Take AlGaCu2O4 (P-3m1). We change its biaxial strain in the (0001) plane until the volume per atom is 10.6 Å³, within 0.1 Å³. The calculations are SevenNet-l3i5, done in SevenNet 0.13.0. Nothing between the listed points is computed. The available settings are -1, 0, +1 and +2 %.

First try: 0 %. That gives 10.8 Å³.

Right now we are too high. From physics, stretching a crystal usually gives it more volume. So the next run should use -1 %. That run gives 10.6 Å³. That is close enough to the target. The search took two runs.